In this exercise we ask at which pressure the lattice parameter a of ZrSi3O8 (R3m) reaches 5.410 Å, within 0.002 Å. We answer the question with PET-OMAD-S+D3(BJ) calculations in UPET. Only 0, 0.5, 1, 1.5 and 2 GPa are available as settings for the runs, and any answer must be chosen from among them.

A first run at 0 GPa gives a value of 5.432 Å. Our current result is too high, and we know that pressure usually shortens the lattice parameters. This tells us which side of the range to search, and the next run, with 0.5 GPa, gives 5.422 Å. A straight line through the last two runs reaches the target at about 1.10 GPa. The nearest available setting is 1 GPa, and it gives 5.413 Å. The direction was right, the distance too small. Going on to 1.5 GPa, we get 5.405 Å. No available setting meets the target of 5.410 Å. It lies between the results for the neighbouring settings 1 GPa and 1.5 GPa, yet both miss it by more than the tolerance allows. Of these, 1 GPa comes closest with 5.413 Å, while linear interpolation between them places the target at roughly 1.19 GPa.